Search over biaxial strain in the (001) plane for the volume per atom of AuPdPb4 (I422)

The aim is the biaxial strain in the (001) plane at which AuPdPb4 (I422) has a volume per atom of 24.642 Å³, within 0.040 Å³. Runs with r2SCAN in VASP 6.6.1 are used to find it. Runs are available only at -2.4, -1.2, 0, +1.2 and +2.4 %.

At +1.2 %, the first result is 25.219 Å³. So far the value was too high. The next setting, −1.2 %, lies on the side indicated by the fact that stretching a crystal usually gives it more volume. Its result was 24.783 Å³.

A linear estimate points to roughly −2.0 %, so the next run is at the nearest setting, −2.4 %. It gives 24.642 Å³. The value is close enough to the target, so no further run is needed. The search took three runs.